At which biaxial strain in the (100) plane does the density of Pb2TeS (Pmm2) come to 7.57 g/cm³, within 0.03 g/cm³? We determine this with MACE-MPA-0 in MACE. Only the settings -3, -1.5, 0, +1.5 and +3 % are open to calculation.

We start at 0 % and obtain 7.32 g/cm³. The value so far is too low. Since stretching a crystal usually lowers its density, the next run moves to −3 %, which gives 7.58 g/cm³. The result meets the target within the tolerance, and the search stops after two runs. The runs, interpolated, give about −2.88 % for exactly 7.57 g/cm³.